Which of these 8 crystals of space group I-4m2 has a minimum direct gap of 0.54 eV, within 0.04 eV? We find out by calculating one candidate after another with rSCAN in GPAW. Before these calculations, the structures had been relaxed with PBEsol. Known beforehand, the mean atomic mass of the candidates:

```
candidate   mean atomic mass (u)
BeHg2SeS2                  92.21
ZnHg2SeS2                 101.61
Lu2H2C                     72.79
AlGa2Sb3                   88.62
AlGa2P3                    43.23
Al2InSb2As                 81.20
AlGa2As3                   65.20
Al2GaP2N                   33.27
```

Among crystals of space group I-4m2, a higher mean atomic mass has mostly gone with a smaller minimum direct gap in earlier results, so the search uses that.

1. Al2InSb2As first. Its minimum direct gap is 0.78 eV.
2. Too high. So next a crystal with a higher mean atomic mass: BeHg2SeS2, whose mean atomic mass is 92.21 u. It gives 0.56 eV.

This is the crystal that was sought, with a value matching 0.54 eV.